The question is at which pressure the mean nearest-neighbour distance of LaSe (rock salt) reaches 3.033 Å, within 0.004 Å. This can be answered with calculations using rev-vdW-DF2 in CP2K 2026.2. Runs can be set up at 0, 1.5, 3 and 6 GPa, but not at any setting other than these.

At 0 GPa the result is 3.051 Å. The value so far is too high. Since pressure usually brings the atoms closer together, the next setting to try is 3 GPa, which gives 3.013 Å. A straight line through the last two runs reaches the target at about 1.4 GPa. The nearest available setting is 1.5 GPa, which gives 3.032 Å. That falls within the tolerance around the target, which ends the search.